### Locating the biaxial strain in its plane at which GeS (single layer) attains a prescribed minimum direct gap

The question here is at which biaxial strain in its plane the minimum direct gap of GeS (single layer) reaches 1.95 eV, within 0.01 eV, and calculations with PBE in GPAW 26.7.0 are used to answer it. Only the settings -0.5, 0, +0.5 and +1 % are open to calculation, which means that the value in question has to be located within this fixed set.

The first run, at +0.5 %, gives 1.91 eV.

The value so far lies below the target, but one run alone does not reveal the direction in which to move, so a second is made at -0.5 %, giving 1.84 eV.

The last two runs, joined by a straight line, suggest that the target is reached at about +1.07 %. We therefore take +1 %, the nearest setting, and obtain 1.95 eV.

That is close enough to 1.95 eV, so no further run is needed.

A complete record of the runs, listed in the order of their execution, is given in the table below.

```
strain (%)  minimum direct gap (eV)
0.5                            1.91
-0.5                           1.84
1                              1.95
```